The share of S replaced by Te is sought at which the effective hole mass of Cd6SeS5 (Cm) reaches 0.224 mₑ, within 0.020 mₑ. This is answered by calculations with PBEsol in VASP. The runs are limited to 0, 60, 80 and 100 %.

The search is started at 0 %. The result is 0.294 mₑ.

Too high a value was returned by the first run. That run had been made at an extreme setting. For this reason the remaining candidates all lie on one side, and 80 % is taken next. The result is 0.165 mₑ.

The target is placed at about 43 % by a straight line through the last two runs. The run at 60 %, the nearest setting, gives 0.170 mₑ.

The target of 0.224 mₑ is bracketed by 0 % and 60 %. These settings are neighbours, so nothing lies between them. Neither result is within the tolerance. 60 % gives the closest value, 0.170 mₑ. The estimate from a straight line between the two is about 34 %.